**Screening crystals of space group I4mm for a target effective hole mass**

Which of 12 crystals of space group I4mm has an effective hole mass of 1.362 mₑ, within 0.050 mₑ? The effective hole mass is calculated for one candidate at a time, with r2SCAN in VASP. For each candidate, earlier calculations provide the band gap. These values are given in the table.

```
candidate   band gap (eV)
Ba4BiPSe              0.7
Ba2Ca2BiPS            0.7
LaAlPbO4              2.8
Sr3HfTiO7             2.3
LaScCdO4              1.3
Rb2KAsClF5            4.9
HfTiPb3O7             1.7
MgPb2Te2Se            0.6
Ba4BiPS               0.9
Ba4BiPO               0.9
HfTiPb2O6             2.6
Sr3HfSnO7             3.8
```

Among crystals of space group I4mm, a larger band gap mostly goes with a larger effective hole mass. This follows from earlier results and guides the search.

For MgPb2Te2Se, the first candidate, the calculated effective hole mass is 0.261 mₑ. Since the value is too low, we move to a larger band gap. The candidate is HfTiPb2O6 (2.6 eV), which gives 0.531 mₑ. The value falls short of the target. Sr3HfSnO7, whose band gap is larger at 3.8 eV, is calculated next. It gives 1.380 mₑ. The result is close enough to the target of 1.362 mₑ. This crystal is the answer, found after three runs.